Target: a band gap of 0.36 eV ± 0.02 eV for Ge4Te3Se (Pmc2_1). The setting varied is biaxial strain in the (001) plane, and each run is an HSE03 calculation in VASP 6.6.1. The crystal structures had been relaxed beforehand with r2SCAN+rVV10, not with the method used for these calculations. The available settings are limited to -1.5, 0, +1.5 and +3 %.

Starting at 0 %, the value obtained is 0.59 eV. As the result exceeds the target and one run cannot indicate the way to go, a further calculation is done at +1.5 %, with a result of 0.71 eV. That moved away from the target. Going the other way, to -1.5 %, yields 0.36 eV. That lies close enough to 0.36 eV, and the search stops after three runs.